**Screening crystals of space group Immm by maximum zone-centre phonon frequency without LO shift**

We look among 12 crystals of space group Immm for one whose maximum zone-centre phonon frequency without LO shift is 382.93 cm⁻¹, to within 20.00 cm⁻¹. Each candidate is calculated separately with PET-OMat-S in UPET.

Known beforehand, the mean atomic mass of the candidates:

```
candidate   mean atomic mass (u)
CuAgAu2Sn2                133.80
Zr3CN2                     52.28
V2MoN3                     39.98
Ru2MoSi6                   51.84
Ti4NbN5                    35.44
Co2Ni3Si10                 38.32
Mg3Te2Se                   67.85
Hf4NbN5                    87.69
Sc3In2N5                   43.45
Zr4NbN5                    52.78
Ge2PbTe3                  122.54
Sc2Al2InN5                 32.87
```

Earlier results for crystals of space group Immm show that those with a higher mean atomic mass mostly have a lower maximum zone-centre phonon frequency without LO shift. That guides the choice here. Mg3Te2Se first. Its maximum zone-centre phonon frequency without LO shift is 219.62 cm⁻¹. Too low, so we go to a lower mean atomic mass: Co2Ni3Si10 (38.32 u), which gives 392.67 cm⁻¹. So this is the crystal we were looking for.